### Search over share of Nb replaced by V for a set mean nearest-neighbour distance of TaNbN (Cm)

Question: at which share of Nb replaced by V does the mean nearest-neighbour distance of TaNbN (Cm) reach 2.1237 Å, within 0.0090 Å? Calculations with rev-vdW-DF2 in CP2K are used to find out. The available settings are 0, 33.3, 66.7 and 100 %, and no others can be run.

Run 1, at 66.7 %, yields 2.0761 Å. With the value below target, the next run goes to 33.3 % to see the trend. It gives 2.1040 Å. A straight line through the last two runs reaches the target at about 10 %. The nearest available setting is 0 %, which gives 2.1512 Å. Neither 0 % nor 33.3 % comes within the tolerance, though 2.1237 Å lies between their results and no setting lies between them. Nearest: 33.3 %, with 2.1040 Å. Drawing a straight line between the results gives about 19 %.